Target: an effective hole mass of 1.193 mₑ, within 0.040 mₑ. The candidates are 13 crystals that contain yttrium. Their effective hole mass is calculated one by one with PBE in VASP 6.6.1.

The table below shows the band gap for each candidate. These values come from earlier calculations.

| candidate | structure | band gap (eV) |
|---|---|---|
| Y2GaInN4 | I-4m2 | 1.386 |
| YInN2 | P-4m2 | 0.520 |
| YScAl2Ga2N6 | Pmm2 | 1.488 |
| YAlO3 | P6_3/mmc | 3.564 |
| YScAl2O6 | P3m1 | 2.982 |
| CsYSO | Pmm2 | 1.465 |
| LuYSc2O6 | Pm | 3.078 |
| YTaO4 | P-4m2 | 2.380 |
| Y2Te2Se | P-6m2 | 0.617 |
| YSc4AlInN7 | Imm2 | 0.691 |
| YAl2GaN4 | Cmmm | 1.860 |
| YAlN2 | R3m | 1.765 |
| YGaO3 | P6_3/mmc | 2.487 |

Among crystals that contain yttrium, a larger band gap mostly goes with a larger effective hole mass. Earlier results show this. The choice of candidate follows from it. YScAl2Ga2N6 is calculated first. Its effective hole mass is 0.483 mₑ. The value falls short. A larger band gap should help. YGaO3 has 2.487 eV and gives 1.185 mₑ. That is the crystal looked for. No further candidates are needed.